**Adjusting biaxial strain in the (0001) plane to reach a given mean nearest-neighbour distance in Ga2AsP (P3m1)**

Task: find the biaxial strain in the (0001) plane at which the mean nearest-neighbour distance of Ga2AsP (P3m1) reaches 2.392 Å, within 0.001 Å. Calculations with MACE-MPA-0+D3(BJ) in MACE 0.3.16 answer this. Calculations can be set up at 0, +0.8, +1.6 and +2.4 % and at no other settings.

Run 1 is at +2.4 %: 2.415 Å. The value is too high. Since stretching a crystal usually moves its atoms apart, the next run uses +0.8 %, which gives 2.399 Å. The last two runs, joined by a straight line, meet the target at roughly +0.10 %. The next run is at 0 %: 2.391 Å. With this result inside the tolerance, the search ends. It took three runs.